**Finding the share of Bi replaced by Sb that gives PdPt3Bi8 (R-3) the wanted volume per atom**

At which share of Bi replaced by Sb does the volume per atom of PdPt3Bi8 (R-3) reach 26.257 Å³, within 0.200 Å³? We answer this with calculations using PBE in VASP 6.6.1. Only the settings 0, 12.5, 62.5, 87.5 and 100 % can be used for the runs, so we have to pick from this list.

Our first run is at 0 %. It gives 26.590 Å³.

Here is what we know so far: the first run used the end of the range, and its value is too high. The remaining settings all lie on one side of it. Trying 12.5 % next, we get 26.160 Å³.

That is close enough to the target of 26.257 Å³, so the search stops here after two runs.